Our task is to find, among 11 chlorine-doped crystals, a crystal with a substitution energy of 4.023 eV, within 0.100 eV. Each candidate gets its own MACE-MPA-0 calculation in MACE 0.3.16.

The table below collects the distance to the site's neighbours of each candidate, as earlier calculations give it.

```
candidate,crystal structure,defect,mean distance to neighbours (Å)
Nb2CN,P-6m2,"Cl-doped, cell of 48 atoms",2.3994
Pb3SeS2,I4/mmm,"Cl-doped, cell of 30 atoms",3.1510
Si2N2O,Cmc2_1,"Cl-doped, cell of 30 atoms",2.1537
Mg2Zn3O5,R3m,"Cl-doped, cell of 30 atoms",2.4211
TaVC,P3m1,"Cl-doped, cell of 27 atoms",2.3463
BeCd5Se3S3,P3m1,"Cl-doped, cell of 48 atoms",2.8016
Mg4TeSe3,P-43m,"Cl-doped, cell of 32 atoms",2.8386
Cd2HgTeS2,P3m1,"Cl-doped, cell of 24 atoms",2.9993
CdCu2SiS4,Pmn2_1,"Cl-doped, cell of 32 atoms",2.8387
MnCd2S3,P3m1,"Cl-doped, cell of 24 atoms",2.7326
Sr3AlO,Pm-3m,"Cl-doped, cell of 40 atoms",2.8327
```

Here the distance to the site's neighbours helps us. For chlorine-doped crystals, earlier results show that a larger distance to the site's neighbours mostly means a lower substitution energy, so we pick candidates accordingly.

1. We try Cl-doped Pb3SeS2 first and find -0.562 eV.
2. Since we're below the target, we try Cl-doped Nb2CN, with its smaller distance to the site's neighbours of 2.3994 Å. It gives 0.735 eV.
3. Too low. We move to a smaller distance to the site's neighbours and take Cl-doped Si2N2O, whose distance to the site's neighbours is 2.1537 Å. It gives 4.077 eV.

That is the one we want, so we stop the search after three runs.